You wanted to know at which pressure PbS (rock salt) has a density of 7.705 g/cm³, to within 0.030 g/cm³. I ran rSCAN in VASP 6.6.1 at several settings to find out. The setup allows runs at 0, 1.5, 3 and 6 GPa, but not at any other setting.

The first run, at 0 GPa, gave 7.539 g/cm³. With the current value too low, and given that pressure raises the density, the sensible next step was 1.5 GPa. It produced 7.717 g/cm³. With that, the target of 7.705 g/cm³ is met within the tolerance, and the search is done. Interpolating between the runs, exactly 7.705 g/cm³ would be reached at about 1.40 GPa.